The question is which of 10 films that contain carbon has an ionisation energy equal to 4.99 eV to within 0.10 eV. Candidates are calculated one after another with PBE, using Quantum ESPRESSO. Atomic positions and cell parameters were taken from a preceding PBEsol relaxation. Table: band gap of each candidate, taken from earlier calculations.

\begin{tabular}{lrrr}
\hline
candidate & crystal structure & film & band gap (eV) \\
\hline
Si3C(11-20) & P3m1 & 6.8 Å & 0.18 \\
SiC(10-10) & wurtzite & 16.0 Å, H-capped & 2.53 \\
SiGe2C(11-20) & P3m1 & 7.1 Å & 0.16 \\
LiC(010) & Immm & 12.0 Å & 2.71 \\
HfSiC2(11-20) & R3m & 8.2 Å & 0.78 \\
Y2SeC(11-20) & R-3m & 7.4 Å & 0.78 \\
Al2TeC(11-20) & R3m & 7.3 Å & 0.81 \\
PbCO3(010) & Pnma & 10.3 Å & 3.50 \\
Si2CN4(100) & Aea2 & 13.8 Å & 3.77 \\
CO2(0001) & P3\_221 & 7.7 Å & 5.36 \\
\hline
\end{tabular}

Selection rule, valid for films that contain carbon: a larger band gap mostly indicates a higher ionisation energy, according to earlier results.

Candidate 1: PbCO3(010). Calculated ionisation energy: 6.74 eV. Above target. Selecting a smaller band gap: SiC(10-10), band gap 2.53 eV, result 4.95 eV. This crystal meets the criterion, which concludes the search.